For PbS (rock salt), we searched for the strain along [111] under uniaxial stress that brings the volume per atom to 26.45 Å³, allowing a deviation of 0.01 Å³, using SCAN as implemented in GPAW 26.7.0. Runs are available at 0, +1.2, +2.4 and +3.6 % and at no other settings.

At 0 %, the starting point, the result is 26.35 Å³. The value so far is too low. Since stretching a crystal usually gives it more volume, the next run moved to +1.2 %, which gave 26.45 Å³. This is within the tolerance of the target value, so the search ends here after two runs.